## Tuning the minimum direct gap of GaS (P6_3/mmc) by number of layers

Question: at which number of layers does the minimum direct gap of GaS (P6_3/mmc) reach 2.02 eV, within 0.04 eV? Answered by calculations with PBE+D3(BJ) in VASP 6.6.1. The admissible settings are 1, 2, 3 and 4 layers, and no others.

First result, at 4 layers, is 1.89 eV. Since the first run already sat at an end of the range and came out too low, every remaining candidate lies on one side of it. Next: 2 layers. Result: 2.25 eV. The target lies between the results at 2 layers and 4 layers, so 3 layers, between them, is next. It gives 2.02 eV. The target is 2.02 eV, and this result is within the tolerance. Total: three runs.

Summary of runs in the sequence carried out:

| layers | minimum direct gap (eV) |
|---|---|
| 4 | 1.89 |
| 2 | 2.25 |
| 3 | 2.02 |